The question was which biaxial strain in the (100) plane brings the in-plane stress of MgTi2O5 (Cmcm) to 2.62 GPa, give or take 0.50 GPa. I answered it with r2SCAN runs in VASP 6.6.1. Keep in mind that the settings are limited to -2, -1, +1 and +2 %.

I started at -1 %. That gave -2.79 GPa. The value so far is too low. We know that more stretching needs more tensile stress. So I tried +1 % next. It gives 2.62 GPa. This lies within the tolerance of the target. The search took two runs.